We want to find the strain along [001] under uniaxial stress at which NaLiSb2Se4 (Pmm2) has a volume per atom of 24.643 Å³, give or take 0.030 Å³. The runs use r2SCAN in the unnamed code. Calculations are possible at -1, 0, +1 and +2 %, and at no other settings.

Our first setting is 0 %, which gives 24.798 Å³. The result so far is too high. Since stretching a crystal usually gives it more volume, the next run moves to -1 %, which gives 24.634 Å³.

Since the value is within the tolerance, the workflow stops at this point. An interpolation between the calculated points puts exactly 24.643 Å³ at around -0.95 %.